For AlAgS2 (P6_3/mmc), the biaxial strain in the (0001) plane yielding a band gap of 2.74 eV to within 0.01 eV is sought. HSE06 calculations with VASP 6.6.1 are used for this purpose. Structural relaxation was performed separately, using r2SCAN, before the properties were computed. The accessible settings were limited to 0, +1, +2 and +3 %, and no intermediate values were considered.

The search is started at +1 %, where 2.68 eV is obtained. Being too low, this value is followed by a second run at +2 %, which is needed to determine the direction of change and gives 2.74 eV. The target of 2.74 eV is thus met within the tolerance, and no further runs were required.